# Search over pressure for a target density in BP (zinc blende)

We search for the pressure at which the density of BP (zinc blende) reaches 3.18 g/cm³ within 0.02 g/cm³, using PET-OMAD-S calculations in UPET. The available settings are limited to 0, 5, 10 and 20 GPa.

The first run, at 0 GPa, gives 3.01 g/cm³.

We know that pressure raises the density. As the present value is too low, the search continues with 5 GPa and obtains 3.10 g/cm³.

A straight line through the last two runs reaches the target at about 9.4 GPa. The nearest available setting is 10 GPa, which gives 3.18 g/cm³.

The result meets the target of 3.18 g/cm³ within the tolerance, so the search stops after three runs.